The volume per atom of crystals that contain nickel: looking for a match

One at a time, 11 crystals that contain nickel are examined with PBEsol in VASP 6.6.1 to find a crystal whose volume per atom comes to 10.93 Å³, within 0.20 Å³. The candidates are listed below together with their mean atomic mass, which is known beforehand.

| candidate | mean atomic mass (u) |
|---|---|
| HfNi2W (Pmmm) | 120 |
| Ti7NiSi8 (Pm) | 39 |
| MgInNi2 (I4/mmm) | 64 |
| MnNiPt (P3m1) | 103 |
| ZrNi (Pnma) | 75 |
| Sr2AlNiO6 (P4/mmm) | 36 |
| Ni2Pd (P-3m1) | 75 |
| AlNiRu (Cmcm) | 62 |
| FeNiB (Ima2) | 42 |
| Ta6NiGe2 (P-62m) | 143 |
| MnFe5Co2NiPt (Pm) | 71 |

Previous results for crystals that contain nickel reveal that the mean atomic mass and the volume per atom tend to rise together, those with a higher mean atomic mass mostly having a larger volume per atom. This helps to narrow the search.

The first calculation, for AlNiRu, yields 12.54 Å³. Since the value is too high, the next candidate should have a lower mean atomic mass. Ti7NiSi8, with 39 u, gives 14.20 Å³. Despite its mean atomic mass, Ti7NiSi8 leaves the value further from the target than before. The guide is imperfect, and the search goes on from here. With the value above the target, Sr2AlNiO6 is chosen for its lower mean atomic mass of 36 u. Its result is 10.83 Å³. With this value close to 10.93 Å³, the search has found its crystal after three runs.